Our goal is a crystal with a formation energy of −0.691 eV/atom, allowing 0.100 eV/atom either way. There are 15 crystals of four elements to choose from, and each calculation, done with SevenNet-l3i5 in SevenNet, covers one of them.

For each candidate, the mean nearest-neighbour distance is known from earlier calculations and is shown in the table.

```
candidate,structure,mean nearest-neighbour distance (Å)
AlW3MoS8,R3m,2.34
In2Pd3PCl,R3m,2.47
NaYSi2O6,P4/mmm,1.93
ZrTi4V2N7,R3m,2.10
TiSiSn2O8,I-4m2,1.79
LiAg2AsO4,I-42m,1.96
In2CdGeO6,R3,2.02
Sr2TiRuO6,P4/mmm,2.13
MgZn2CdO4,Pm,2.02
MgZn2HgTe4,I-42m,2.73
Al2Ga2InSb5,Imm2,2.71
ZnGeSeC,I2_12_12_1,2.13
YCoNi3B,C222,2.25
HfTiGe2O8,C2/m,1.94
La2MgTiO6,R-3,2.07
```

To choose the next candidate, we use a trend from earlier results for crystals of four elements: where the mean nearest-neighbour distance is larger, the formation energy is mostly higher too. Starting with Sr2TiRuO6, we get −2.454 eV/atom. Being below the target, the result points to a larger mean nearest-neighbour distance. For Al2Ga2InSb5 (mean nearest-neighbour distance 2.71 Å), the calculation gave −0.143 eV/atom. A linear estimate from the last two results suggests a mean nearest-neighbour distance of roughly 2.57 Å. We take In2Pd3PCl, whose mean nearest-neighbour distance of 2.47 Å is nearest, and get −0.491 eV/atom. From the last two results, a straight line points to a mean nearest-neighbour distance of about 2.33 Å. Among those left, AlW3MoS8 is closest with 2.34 Å. The calculation gives −0.747 eV/atom. So this crystal is the one we were looking for.